### Finding the shear strain between [0001] and [1-100] that gives Co3RuSi4 (R3) a chosen mean nearest-neighbour distance

For Co3RuSi4 (R3) I look for the shear strain between [0001] and [1-100] at which the mean nearest-neighbour distance comes to 2.3194 Å, within 0.0004 Å, using PET-OMat-S calculations in UPET. For this question I work with the settings 0, +1.5, +3 and +4.5 % only, because those are the ones at which a run can be done.

I begin at +1.5 %, which gives 2.3183 Å. The value is too low. With only one run I cannot yet tell in which direction to move, so I make a second run at +3 %, which gives 2.3144 Å. The last step went the wrong way, so I try 0 %, on the other side. It gives 2.3193 Å. This is close enough to the target of 2.3194 Å, and the search ends after three runs.